We determine at what pressure the minimum optical phonon frequency of BaF2 (fluorite) comes to 247.94 cm⁻¹ within a tolerance of 3.00 cm⁻¹. The calculations are carried out with PBEsol in GPAW 26.7.0. Only the settings 0, 2.5, 5, 7.5 and 10 GPa are admissible in the runs, which means that the search proceeds over these values alone.

At 5 GPa, the starting point of the search, the result is 219.70 cm⁻¹. Because the value is too low and the direction of the change is not yet known, a second calculation is carried out at 0 GPa, giving 183.66 cm⁻¹. A straight line through the last two runs reaches the target at about 8.9 GPa. The nearest available setting is 10 GPa, and there the calculation gives 247.90 cm⁻¹. That is close enough to the target, so the search stops at this point, having taken three runs.